**Minimum direct gap of Al2InSb3 (P3m1) as a function of strain along [0001] under uniaxial stress**

We search for the strain along [0001] under uniaxial stress that brings the minimum direct gap of Al2InSb3 (P3m1) to 0.657 eV within 0.006 eV, using PBEsol in VASP. The available runs cover -0.5, 0, +0.5 and +1 % and no settings in between.

We start at -0.5 % and obtain 0.691 eV.

The search opens at the extreme end of the range, and the result there is too high. That leaves settings on one side only. We run +0.5 % next and obtain 0.619 eV.

A straight line through the last two runs reaches the target at about -0.03 %. The nearest available setting is 0 %, which gives 0.658 eV.

The result lies within the tolerance, which ends the search after three runs.

The runs described above appear below in chronological order.

```
strain (%)  minimum direct gap (eV)
-0.5                          0.691
0.5                           0.619
0                             0.658
```